We want to know at what biaxial strain in the (110) plane the maximum zone-centre phonon frequency without LO shift of HfO2 (P4_2/nmc) comes to 680.8 cm⁻¹, give or take 2.0 cm⁻¹. To find out, we run PBEsol in VASP 6.6.1. The available settings are -2, -1, 0, +1 and +2 %. Nothing in between can be computed.

We start at 0 % and get 674.1 cm⁻¹. We are below the target and do not yet know which way to go, so we also run at +2 %. That gives 662.4 cm⁻¹. A linear estimate from the last two runs points to about −1.1 %. We take −1 %, the closest available setting, and get 680.8 cm⁻¹. This value is close enough to the target, and we stop after three runs.